Using GPAW 26.7.0 and revPBE, we look for the thickness of a film with (11-20) faces at which the calculated minimum direct gap of BN (wurtzite) equals 3.97 eV, allowing a deviation of 0.02 eV. All calculations start from structures that were relaxed with PBEsol in a previous step. The set of possible settings is fixed: runs can be made at 5.1, 7.6, 10.2 and 12.7 Å, but not at any other value.

At 12.7 Å, where we start, the calculation gives 4.37 eV. Since the first run already sat at an end of the range and came out too high, the search can only move the other way. 7.6 Å gives 4.29 eV.

We are closer now, but not yet there, so we continue in the same direction to 5.1 Å and obtain 3.98 eV. This lies within the tolerance of the target, so the search ends here.